### NaLiCl2 (P4/mmm): the minimum direct gap as a function of the biaxial strain in the (001) plane

For NaLiCl2 (P4/mmm), the minimum direct gap is to be brought to 5.28 eV, within 0.01 eV, by varying the biaxial strain in the (001) plane. Calculations with PBEsol in PySCF 2.15.1 supply the values. All structures had been relaxed with PBE before these calculations. The accessible settings are limited to -4.5, -3, -1.5 and 0 %.

Starting at 0 %, the calculation returns 5.20 eV.

A value too low at the extreme setting leaves settings on one side only. Of these, -1.5 % comes next. Its result is 5.27 eV. This meets the tolerance. The search is complete.